Progress report: searching crystals of four elements for a given electronic permittivity

Among 11 crystals of four elements, I am looking for one with an electronic permittivity of 4.50, within 0.10. I calculate the electronic permittivity one candidate at a time with PBEsol in the unnamed code. The table below gives the band gap of each candidate, as known from earlier calculations.

<table>
<tr><th>candidate</th><th>structure</th><th>band gap (eV)</th></tr>
<tr><td>CaZnC2O6</td><td>R-3</td><td>4.050</td></tr>
<tr><td>Ba2ZrTiO6</td><td>Fm-3m</td><td>2.387</td></tr>
<tr><td>NaLi3C2O6</td><td>P-3m1</td><td>3.344</td></tr>
<tr><td>La2ScAlO6</td><td>C2/m</td><td>3.975</td></tr>
<tr><td>Si3Ge2SnN8</td><td>Cc</td><td>2.713</td></tr>
<tr><td>Ba2HfTiO6</td><td>Fm-3m</td><td>2.487</td></tr>
<tr><td>Pb4TeSO10</td><td>Cm</td><td>1.436</td></tr>
<tr><td>Lu2ScAlO6</td><td>C2/m</td><td>3.849</td></tr>
<tr><td>Mg2AlGa3O8</td><td>Cm</td><td>2.805</td></tr>
<tr><td>Cd2BiSbO6</td><td>R3</td><td>1.661</td></tr>
<tr><td>ZrSnPb2O6</td><td>Pmm2</td><td>2.676</td></tr>
</table>

To choose the next candidate, I relied on earlier results for crystals of four elements: in these, a larger band gap mostly comes with a lower electronic permittivity.

The first calculation, for ZrSnPb2O6, gives 6.01. Since the result is too high, I moved to Lu2ScAlO6, whose band gap is larger at 3.849 eV. The result is 4.53. With this result, I have found the crystal I was looking for, after two runs.